To find the strain along [100] under uniaxial stress at which ZrHfTi2O8 (Cmm2) has a volume per atom of 11.45 Å³ (within 0.01 Å³), I ran r2SCAN calculations in the unnamed plane-wave code. Runs are restricted to the following settings: -1, -0.5, 0, +0.5 and +1 %.

At 0 %, the first calculation gives 11.54 Å³. So far the value is too high. The next setting follows from the fact that stretching a crystal usually gives it more volume, which points to -1 %. Its result is 11.45 Å³. That result is within the tolerance of the target, which ends the search.